Runs with PBEsol in VASP are to find the strain along [0001] under uniaxial stress at which the volume per atom of Zn3AlInO6 (R3m) is 11.581 Å³, within 0.006 Å³. Only -1, 0, +1 and +2 % are available as settings.

Beginning at +1 %: 11.534 Å³.

So far the value is too low. It is known that stretching a crystal usually gives it more volume, so the next run uses +2 % and gives 11.579 Å³. The target of 11.581 Å³ is met within tolerance, so the search stops here.